This entry tracks a search for the pressure that brings the lattice parameter a of KTcO4 (I4_1/a) to 5.3811 Å, within 0.0300 Å, using MACE-MPA-0 calculations in MACE 0.3.16. Bear in mind that we can only look at 0, 3, 6, 9 and 12 GPa, since those are the settings for which runs can be done here.

A first calculation at 0 GPa yields 5.9047 Å. The value so far is too high. Since pressure usually shortens the lattice parameters, the next setting to try is 6 GPa, which gives 5.4944 Å. A straight line through the last two runs reaches the target at about 7.7 GPa. The nearest available setting is 9 GPa, which gives 5.3928 Å. That is close enough to the target of 5.3811 Å, and the search ends.